Adjusting the biaxial strain in the (0001) plane to reach a target in-plane stress in ZrMo2O8 (P-3m1)

I looked for the biaxial strain in the (0001) plane at which ZrMo2O8 (P-3m1) has an in-plane stress of 0.546 GPa, allowing 0.100 GPa either way, using PET-OMat-S+D3(BJ) in UPET 0.3.1. The calculations can only be carried out at -1.5, -0.75, +0.75 and +1.5 %, so the answer is limited to these settings.

The calculation at −1.5 %, the first of the series, gave −1.629 GPa. With the result too low, I relied on the fact that more stretching needs more tensile stress. That points towards +0.75 %, which gave 0.560 GPa. As this is within the tolerance, no further runs were needed. The search took two runs in total.